To find the share of S replaced by Se giving MoS2 (single layer) a mean nearest-neighbour distance of 2.3769 Å (tolerance 0.0060 Å), a series of LDA calculations was carried out in GPAW. Results can only be obtained for 0, 25, 50, 75 and 100 %.

The initial calculation, at 25 %, returns 2.3932 Å. The value is above the target. One run alone does not indicate the direction, so a second is made at 0 %, giving 2.3755 Å. The target is met at 0 %, where the value is 2.3755 Å. The search took two runs. By interpolation, a value of exactly 2.3769 Å corresponds to about 2.0 %.